The search is for one of 11 films that contain arsenic with an ionisation energy of 5.33 eV, give or take 0.07 eV. Each candidate is calculated in turn with PBEsol in GPAW.

Earlier calculations already give the mean nearest-neighbour distance of each candidate, as listed below.

```
candidate	crystal structure	film	mean nearest-neighbour distance (Å)
Al3As2P(010)	Cc	11.9 Å	2.386
Ga5SbAs4(100)	Imm2	6.1 Å	2.477
Ca3AsN(001)	Pnma	13.3 Å	2.463
Li3As(111)	Cu3Au type	4.5 Å	2.640
Tl3AsSe3(11-20)	R3m	14.6 Å	2.676
Al2Ga3As5(010)	Cm	8.1 Å	2.445
Al2AsP(11-20)	R3m	11.8 Å	2.375
GaAs(110)	zinc blende	10.0 Å	2.450
AlGa2Sb2As(11-20)	P3m1	8.5 Å	2.548
Ga4InSb2As3(010)	Cm	8.4 Å	2.509
NaZnAs(100)	P4/nmm	6.2 Å	2.639
```

Past results for films that contain arsenic point the way, since a larger mean nearest-neighbour distance in these crystals has mostly come with a lower ionisation energy.

The search begins with AlGa2Sb2As(11-20), giving 4.80 eV. That is too low, so the next pick has a smaller mean nearest-neighbour distance: Ga4InSb2As3(010), at 2.509 Å. It gives 4.80 eV. That falls short of the target, which points to a smaller mean nearest-neighbour distance. The choice is GaAs(110), with a mean nearest-neighbour distance of 2.450 Å, and it comes out at 4.95 eV. Since the value falls short, we look for a smaller mean nearest-neighbour distance and choose Al3As2P(010), with 2.386 Å. Its result is 5.45 eV. The value lies above the target. A crystal with a larger mean nearest-neighbour distance should help, so Al2Ga3As5(010) (2.445 Å) is next, giving 5.16 eV. After five runs, the search comes up empty. Going by the results so far and the rule that guided the search, the crystal we want should have a mean nearest-neighbour distance between 2.386 Å and 2.445 Å, yet none of the remaining candidates falls in that window. The closest result was that of Al3As2P(010), at 5.45 eV.